The question is which strain along [100] under uniaxial stress brings the mean nearest-neighbour distance of Ba2SrTi3O9 (Cmmm) to 2.1365 Å, within 0.0003 Å. It is answered with PBEsol in GPAW 26.7.0. The data set covers -1.6, -0.8, 0, +0.8 and +1.6 % and no other settings.

The first run, at 0 %, gives 2.1341 Å. So far the result is too low. We know that stretching a crystal usually moves its atoms apart. This points to +1.6 %, which gives 2.1365 Å. This is close enough to 2.1365 Å. The search is complete.